The task is to find the biaxial strain in the (001) plane that brings the strain normal to the plane of Ba2TiSnO6 (P4mm) to -1.7 %. A deviation of up to 0.2 % is accepted. We use PET-OMAD-S in UPET. The calculations can be done at -2, -1, +1 and +2 % only.

We start at -2 %. The result is 1.9 %. A value that is too high calls for a change of setting. Since a crystal that is stretched in a plane usually gets thinner across it, the change went toward +1 %. This gave -0.8 %. The last two runs suggest, on a straight line, about +2.0 %. So the next run is at +2 %, the nearest setting. It gives -1.6 %. The value falls within the tolerance. The search took three runs in all.